At what strain along [100] under uniaxial stress is the maximum zone-centre phonon frequency without LO shift of GeSnO4 (Cmmm) equal to 799.37 cm⁻¹, within 1.00 cm⁻¹? PET-MAD-S 1.6+D3(BJ) calculations in UPET give the answer. Calculations can be done at -0.8, 0, +0.8 and +1.6 % and at no other setting.

At 0 % the result is 811.30 cm⁻¹. Too high. One point gives no direction, so the next run is at -0.8 %, with 818.61 cm⁻¹. By a straight line through the last two points, the target lies at about +1.31 %. +1.6 % is the nearest setting and gives 799.39 cm⁻¹. Close enough to the target. Search finished after three runs.

The table gives every run from this text in the order it was made.

| strain (%) | max. phonon at Γ, no LO shift (cm⁻¹) |
|---|---|
| 0 | 811.30 |
| -0.8 | 818.61 |
| 1.6 | 799.39 |